# Matching a required longitudinal speed of sound within a set of crystals that contain tungsten

This search targets a longitudinal speed of sound of 6.56 km/s (within 0.10 km/s) among 11 crystals that contain tungsten. I calculate candidates one by one with PET-OMat-S in UPET.

Earlier calculations give the mean nearest-neighbour distance for each candidate, as summarised below.

\begin{tabular}{lrr}
\hline
candidate & structure & mean nearest-neighbour distance (Å) \\
\hline
TaReW2 & F-43m & 2.77 \\
TaWMoP3 & P3m1 & 2.48 \\
NbWSi & P-62m & 2.58 \\
Hf3W3Mo2N8 & Pm & 2.20 \\
Zr4HfTi2WN8 & I4/mmm & 2.24 \\
Ir7W & Fm-3m & 2.75 \\
V7WN8 & P-3m1 & 2.08 \\
Ta3W2C5 & C2/m & 2.19 \\
Cr3Al2WC2 & P3m1 & 2.16 \\
Nb5WMo4 & P4/mmm & 2.80 \\
Ti3VWC5 & R3m & 2.14 \\
\hline
\end{tabular}

For crystals that contain tungsten, earlier results indicate that the longitudinal speed of sound is mostly lower where the mean nearest-neighbour distance is larger. This guides my choice. I begin with Ir7W and find a longitudinal speed of sound of 5.33 km/s. With the result below the target, I move to NbWSi, whose mean nearest-neighbour distance of 2.58 Å is smaller. The calculation gives 5.85 km/s. The value lies below the target, so I select TaWMoP3, with a smaller mean nearest-neighbour distance of 2.48 Å. I find 6.21 km/s. Since the value is too low, the next candidate should have a smaller mean nearest-neighbour distance. I take Hf3W3Mo2N8 (2.20 Å), which yields 6.55 km/s. The value agrees with 6.56 km/s within the tolerance, so this crystal is the answer to the search.